Selecting from crystals that contain indium by their minimum direct gap

Among 8 crystals that contain indium, which one reaches a minimum direct gap of 1.10 eV within 0.03 eV? The minimum direct gap is calculated for a single candidate at a time, using r2SCAN in the unnamed code. The following table summarises what earlier calculations tell us about the volume per atom of each candidate.

| candidate | volume per atom (Å³) |
|---|---|
| CaInAgSe3 (Cm) | 30.44 |
| GaInS3 (R32) | 20.21 |
| Zn2InAgSe4 (Cm) | 25.30 |
| YSc2In2N5 (C2/m) | 12.54 |
| Sc3In2N5 (I4/mmm) | 11.91 |
| AlIn5Sb6 (P3m1) | 34.19 |
| AlInCu2SeS3 (P1) | 20.51 |
| Sc3InN4 (C2/m) | 11.69 |

To choose the next candidate, we rely on a trend seen in earlier results for crystals that contain indium: a larger volume per atom mostly comes with a smaller minimum direct gap. Starting with AlIn5Sb6, we get 0.27 eV. Too low, so we move to a smaller volume per atom and try GaInS3 (20.21 Å³). Its result is 1.11 eV. This is the crystal we were looking for, and the search ends here.